Using PBEsol+SOC in GPAW 26.7.0, we calculate the electron affinity of 11 single layers one by one until a value of 5.21 eV, within 0.07 eV, is found. The crystal structures had been relaxed with PBE before these calculations.

For each candidate, the band gap from earlier calculations is given below.

```json
[
  {"candidate": "ZrSeS", "band gap (eV)": 0.44},
  {"candidate": "ZrSe2", "band gap (eV)": 0.28},
  {"candidate": "HfO2", "band gap (eV)": 3.48},
  {"candidate": "TeO2", "band gap (eV)": 2.43},
  {"candidate": "WSe2", "band gap (eV)": 1.23},
  {"candidate": "Zr2SeS3", "band gap (eV)": 0.72},
  {"candidate": "Zr2Se3S", "band gap (eV)": 0.37},
  {"candidate": "HfTiSe2S2", "band gap (eV)": 0.00},
  {"candidate": "WS2", "band gap (eV)": 0.00},
  {"candidate": "MoSe2", "band gap (eV)": 1.33},
  {"candidate": "ZrS2", "band gap (eV)": 1.07}
]
```

Among single layers, a larger band gap mostly goes with a smaller electron affinity, according to earlier results. The search uses this trend.

The calculation begins with MoSe2 and yields 3.97 eV.

To raise the result, we select WS2, with a smaller band gap of 0.00 eV. Its value is 5.49 eV.

Drawing a straight line through the last two points gives a band gap of about 0.25 eV for the target. ZrSe2, with 0.28 eV, is the nearest of those left and gives 5.21 eV.

The search is thus complete after three runs, with this crystal as the result.